To find the pressure giving GdZn (CsCl type) a lattice parameter a of 3.567 Å (tolerance 0.002 Å), a series of rMS-RPBEl calculations was carried out in VASP 6.6.1. Runs can be carried out at 0, 0.5, 1 and 1.5 GPa, and nowhere in between.

Starting at 0 GPa, the result is 3.591 Å. At this stage the result is too high. It is known that pressure usually shortens the lattice parameters, so the search moved to 0.5 GPa, which gave 3.579 Å. A straight line through the last two runs reaches the target at about 1.00 GPa. The nearest available setting is 1 GPa, which gives 3.568 Å. This meets the target within the tolerance, so the search is complete after three runs.

For reference, the runs are summarised here in the sequence in which they were made.

```json
[
  {"pressure (GPa)": 0, "a (Å)": 3.591},
  {"pressure (GPa)": 0.5, "a (Å)": 3.579},
  {"pressure (GPa)": 1, "a (Å)": 3.568}
]
```